Task: among 14 crystals of three elements, find one with a maximum zone-centre phonon frequency without LO shift of 718.1 cm⁻¹, within 20.0 cm⁻¹. Each candidate is calculated in turn with r2SCAN in the unnamed code. The mean atomic mass of each candidate is already known:

```
candidate	mean atomic mass (u)
ScAlO3 (R-3)	24
Al5GaN6 (P31m)	24
Zn3PbS4 (P3m1)	66
TiNbN2 (P-3m1)	42
CuInS2 (I-42d)	61
HfTi2C3 (I4/mmm)	52
Ta2Nb3N5 (P-6m2)	71
ZrTaC2 (R-3m)	74
HfVN2 (Pmmn)	64
HfMo3N4 (P-6m2)	65
HfSi4Ge5 (I-4m2)	65
CaCuO2 (P4/mmm)	34
AlRu2W (Heusler)	103
MgZnTe2 (P3m1)	86
```

Earlier results for crystals of three elements help here. In these, the maximum zone-centre phonon frequency without LO shift is mostly lower when the mean atomic mass is higher.

1. We begin with CaCuO2 and get 600.9 cm⁻¹.
2. Too low. Next is ScAlO3, whose mean atomic mass is lower (24 u). The result is 709.1 cm⁻¹.

The result meets 718.1 cm⁻¹. This is the crystal we sought, found after two runs.